The aim was to find the biaxial strain in the (001) plane at which Y2ScInN4 (I-4m2) attained a mean nearest-neighbour distance of 2.30 Å within 0.01 Å. Calculations were performed with MACE-MPA-0 in MACE. Only the settings 0, +1.5, +3 and +4.5 % were available for the calculations.

A first calculation was performed at +1.5 % and yielded 2.32 Å. With the value above the target and only one run available, the direction was unknown. A second run at 0 % gave 2.33 Å. Drawing a straight line through the last two points gave an estimate of about +4.5 %. The nearest available setting was +4.5 %, which gave 2.28 Å. A straight line through the last two runs reached the target at about +2.7 %. The nearest available setting, +3 %, gave 2.30 Å. This value fell within the tolerance, so the search was concluded after four runs.